The task is to identify which of 10 crystals that contain molybdenum has a formation energy of -0.8186 eV/atom, within 0.0200 eV/atom. The formation energy is calculated with PBE+D3(BJ) in GPAW, one candidate at a time.

Values of the mean nearest-neighbour distance from earlier calculations are listed below for all candidates.

| candidate | mean nearest-neighbour distance (Å) |
|---|---|
| NbMoTe2Se2 (P3m1) | 2.6234 |
| Mo2PTe2 (R-3m) | 2.5664 |
| Mo4Te3Se2S3 (P3m1) | 2.5309 |
| W3MoS8 (Pm) | 2.4112 |
| TaMoS4 (P-3m1) | 2.4339 |
| TaMoTe2S2 (P-6m2) | 2.5933 |
| MoO3 (Ama2) | 1.7437 |
| WMo3S8 (Cm) | 2.3999 |
| Mo2Se3S (C2/m) | 2.4627 |
| NbMo3Se4S4 (P3m1) | 2.4593 |

Among crystals that contain molybdenum, a larger mean nearest-neighbour distance has in earlier results mostly gone with a higher formation energy, and the selection is guided accordingly.

Mo4Te3Se2S3 is calculated first. Its formation energy is -0.6164 eV/atom. As the result exceeds the target, the next candidate should have a smaller mean nearest-neighbour distance. W3MoS8, at 2.4112 Å, is chosen and yields -0.7956 eV/atom. A linear estimate from the two latest results gives a mean nearest-neighbour distance of approximately 2.3958 Å. Of the candidates not yet calculated, WMo3S8 lies nearest at 2.3999 Å, and it yields -1.0064 eV/atom. On the basis of the results so far and the rule that guided the search, the wanted crystal should have a mean nearest-neighbour distance between 2.3999 Å and 2.4112 Å. None of the remaining untried candidates lies in that range, so the search ends here without a match. The closest result was that of W3MoS8, with -0.7956 eV/atom.